Using PBE+D3(BJ) in GPAW, we calculate the volume per atom of 10 crystals of three elements one by one until a value of 20.35 Å³, within 0.50 Å³, is found. The table below gives the known mean atomic mass for every candidate.

```
candidate         mean atomic mass (u)
Si2CO2 (I-4m2)                    20.0
ZrPt3Se8 (P-3m1)                 109.0
ReMoSe4 (Pmma)                    99.7
BiTeI (P3m1)                     154.5
HfAsI (P3m1)                     126.8
In3SbAs2 (P3m1)                  102.7
TaPt3Se8 (P2/m)                  116.5
TaWSe4 (C2/m)                    113.4
MgSn2O3 (Cmm2)                    51.6
WMoSe4 (Pm)                       99.3
```

Earlier results for crystals of three elements show that those with a higher mean atomic mass mostly have a larger volume per atom. This guides the choice of candidates.

As the first candidate, BiTeI has a volume per atom of 37.04 Å³.

Since the result exceeds the target, the next candidate has a lower mean atomic mass. This is MgSn2O3 (51.6 u), which gives 17.09 Å³.

Being below the target, the result calls for a higher mean atomic mass. The next candidate, WMoSe4 at 99.3 u, gives 20.18 Å³.

This matches the target of 20.35 Å³, so the search ends with this crystal.